Adjustment of share of Ti replaced by Zr to set the lattice parameter a of HfTiO (P2/m)

Target: lattice parameter a of HfTiO (P2/m) equal to 5.0504 Å ± 0.0080 Å, varying the share of Ti replaced by Zr. Method: r2SCAN, run in VASP. Only the settings 0, 25, 50, 75 and 100 % can be computed.

Starting at 75 %, the result is 5.1284 Å.

The value exceeds the target, and the direction of the dependence is not yet known. A second run at 100 % gives 5.1734 Å.

A straight line through the last two runs reaches the target at about 32 %. The nearest available setting is 25 %, which gives 5.0488 Å.

The result lies within the tolerance, so the search ends here.

The runs are summarized in the following table, in chronological order.

| share replaced (%) | a (Å) |
|---|---|
| 75 | 5.1284 |
| 100 | 5.1734 |
| 25 | 5.0488 |